The aim is to find the thickness of a film with (110) faces at which ZnSe (zinc blende) has a minimum direct gap of 2.039 eV, to within 0.050 eV. The runs use PBE+D3 in SIESTA 5.4.2. The settings available for the runs are 4, 8, 11.9 and 15.9 Å, and no others.

First setting: 15.9 Å. Result: 1.748 eV.

The value from the first run, made at the extreme setting, is too low. With only one direction left, we take 8 Å next. The result is 2.071 eV.

The value lies within the tolerance of the target, so no further runs are needed.